The aim is the biaxial strain in the (001) plane at which Sn2OF2 (C2/m) has a strain normal to the plane of 0.8 % (tolerance 0.1 %). Runs were done with rev-vdW-DF2 in VASP 6.6.1. There are no runs outside -1, -0.5, +0.5 and +1 %, so intermediate settings cannot be checked.

Starting at +1 % gives −0.7 %. The value so far is too low. Since a crystal that is stretched in a plane usually gets thinner across it, the next setting to try is +0.5 %, which gives −0.4 %. Fitting a line through the last two results puts the target near −1.50 %. I ran the nearest setting, −1 %: 0.8 %. This meets the target within the tolerance. Total: three runs.